**Finding the strain along [100] under uniaxial stress at which TiSi2 (Fddd) reaches a target density**

At which strain along [100] under uniaxial stress does the density of TiSi2 (Fddd) reach 4.15 g/cm³, within 0.01 g/cm³? We answer this with MACE-MPA-0 calculations in MACE. The available settings are -1.5, -0.75, 0, +0.75 and +1.5 %. Runs at any other setting are not possible.

The first setting is +1.5 %. It gives 4.07 g/cm³. So far the result is too low. Because stretching a crystal usually lowers its density, the next setting is 0 %. It gives 4.11 g/cm³. We draw a straight line through the last two results. It meets the target near -1.50 %. We run at -1.5 %, the closest setting, and get 4.15 g/cm³. The result lies within the tolerance of the target value. We stop.